**Tuning the strain normal to the plane of Al2PN (P3m1) by biaxial strain in the (0001) plane**

For Al2PN (P3m1), we look for the biaxial strain in the (0001) plane that gives a strain normal to the plane of 0.288 % within 0.070 %, using SevenNet-l3i5 calculations in SevenNet 0.13.0. Runs are possible only at -1, -0.5, +0.5 and +1 %, and the search therefore stays within this set.

We begin with a run at −1 %. It gives 0.674 %.

So far the value is too high. We know that a crystal that is stretched in a plane usually gets thinner across it. The next run therefore uses −0.5 % and returns 0.332 %. With this result inside the tolerance around the target of 0.288 %, the search concludes after two runs.